Calculations with PBE in CP2K 2026.2 were used to find the pressure at which AlW2N3 (Immm) has a lattice parameter c of 9.65 Å, within 0.01 Å. No setting other than 0, 4, 8, 12 and 16 GPa is accessible to the calculations.

The initial run at 0 GPa resulted in 9.70 Å.

So far the result is too high. It is known that pressure usually shortens the lattice parameters. The search therefore moves to 4 GPa. There the value is 9.65 Å.

This meets the tolerance. In total, the search required two runs.